Adjusting biaxial strain in the (0001) plane to reach a specified volume per atom in Cd2HgTe2Se (P3m1)

Target: a volume per atom of 33.098 Å³ (tolerance 0.040 Å³) for Cd2HgTe2Se (P3m1), to be reached by adjusting the biaxial strain in the (0001) plane. Method r2SCAN, code VASP 6.6.1. The choice of setting is restricted to -0.75, 0, +0.75 and +1.5 %.

Starting at 0 % gives 33.337 Å³. The current value is too high. Since stretching a crystal usually gives it more volume, the next run uses -0.75 %, which gives 33.091 Å³. That meets the target of 33.098 Å³. Search complete.